The task: find the biaxial strain in the (10-10) plane that gives Si5PbC6 (P3m1) a strain normal to the plane of 0.335 %, within 0.060 %. We calculate with PBEsol in Quantum ESPRESSO. We restrict the search to the settings we can compute, which are -1.6, -0.8, +0.8 and +1.6 %.

Run one uses -1.6 % and yields 0.667 %. Physics points the way here: a crystal that is stretched in a plane usually gets thinner across it. With the value too high, we pick +0.8 %. The result is -0.303 %. The last two runs give a linear estimate of about -0.78 %. We choose -0.8 %, the closest setting, and find 0.322 %. That is close enough to 0.335 %, and we stop here after three runs.